### Tuning the mean nearest-neighbour distance of ZnGeN2 (R-3m) through the biaxial strain in the (0001) plane

The biaxial strain in the (0001) plane is varied until the mean nearest-neighbour distance of ZnGeN2 (R-3m) lies within 0.0030 Å of 2.1300 Å. The mean nearest-neighbour distance is obtained with PET-OMat-S in UPET. Only the settings -2.4, -1.2, 0, +1.2 and +2.4 % are available for calculation.

Starting at 0 %, the result is 2.1020 Å.

The search has so far given a value that is too low. We used the fact that stretching a crystal usually moves its atoms apart to choose the next setting. That setting is +2.4 %. The result is 2.1311 Å.

This is within the tolerance. The search is complete.